Objective: identify which of 13 crystals that contain niobium has a formation energy of -0.7139 eV/atom, within 0.1000 eV/atom. The formation energy is calculated with PBEsol in VASP, one candidate at a time. For guidance, the already known mean atomic mass of the candidates is tabulated below.

```
candidate,structure,mean atomic mass (u)
TaNbC2,Fd-3m,74.47
TaNb2VN4,P-6m2,59.22
ZrTa2NbSi2,Fmm2,100.37
NbBiSe4,Cmmm,102.96
ZrNbSi2O8,P-4m2,30.69
ZrHfNb2O8,P2,48.63
Ta2NbV3N6,P31m,57.64
TaNb,R-3m,136.93
TiNbAl3Co3,P-4m2,49.81
Ti3NbN4,R-3m,36.57
HfNb4N5,Immm,62.01
Zr2Nb3CN4,Immm,52.92
Ba3ZrNb2O9,P4/mmm,55.53
```

For crystals that contain niobium, earlier results show that those with a higher mean atomic mass mostly have a higher formation energy. The next candidate is chosen on this basis.

1. Candidate 1: NbBiSe4. Result: -0.3222 eV/atom.
2. The result is above the target, so the next candidate has a lower mean atomic mass: ZrTa2NbSi2, at 100.37 u. It gives -0.6582 eV/atom.

The target of -0.7139 eV/atom is met by this crystal, and the search stops here.